### Screening films that contain nitrogen for a given ionisation energy

The search covers 14 films that contain nitrogen, with the goal of an ionisation energy of 4.22 eV to within 0.10 eV. Candidates are calculated one by one with PBEsol as implemented in VASP 6.6.1. From earlier calculations, the mean nearest-neighbour distance is known for every candidate. The values are shown below.

```
candidate        crystal structure                    film  mean nearest-neighbour distance (Å)
AlGaInN3(11-20)               P3m1                   9.8 Å                                1.914
BN(110)                          –   8 Å, B at the surface                                1.510
Sc3Al2N5(100)                 C2/m                   8.8 Å                                1.960
Sc2AlN3(100)                Cmc2_1                  10.6 Å                                1.965
ScN(001)                 rock salt                   6.7 Å                                2.182
AlGaIn4N6(010)                  Cm                  10.2 Å                                1.980
AlBN2(11-20)                  P3m1                  12.8 Å                                1.580
AlB3PN3(010)                    Cm                   7.0 Å                                1.554
ScGaN2(001)                  Fd-3m                  10.9 Å                                2.132
BC2N(110)                   P222_1                  12.8 Å                                1.504
Al2InPN2(11-20)               P3m1                   5.2 Å                                1.969
KCSN(010)                        –  13 Å, S at the surface                                1.713
GaInN2(100)                 Pmn2_1                   5.0 Å                                1.937
GaIn2As2N(100)                Imm2                   3.8 Å                                2.129
```

In earlier results for films that contain nitrogen, those with a larger mean nearest-neighbour distance mostly had a lower ionisation energy. The search relies on this trend when choosing candidates.

Starting with ScN(001), the search obtains an ionisation energy of 3.52 eV.

This is too low, so the next candidate should have a smaller mean nearest-neighbour distance: AlGaIn4N6(010), with 1.980 Å. It gives 5.27 eV.

Drawing a straight line through the two most recent results points to a mean nearest-neighbour distance near 2.101 Å. Among the crystals left, GaIn2As2N(100), at 2.129 Å, is nearest, and its result is 5.36 eV.

The result for GaIn2As2N(100) moved away from the target, against the rule of thumb, so the mean nearest-neighbour distance is not the only factor that matters. The search continues. Since the result is above the target, a crystal with a larger mean nearest-neighbour distance is chosen next. This is ScGaN2(001), whose mean nearest-neighbour distance is 2.132 Å, and its result is 4.27 eV.

For ScGaN2(001), the result of 4.27 eV agrees with 4.22 eV within the tolerance, completing the search after four runs.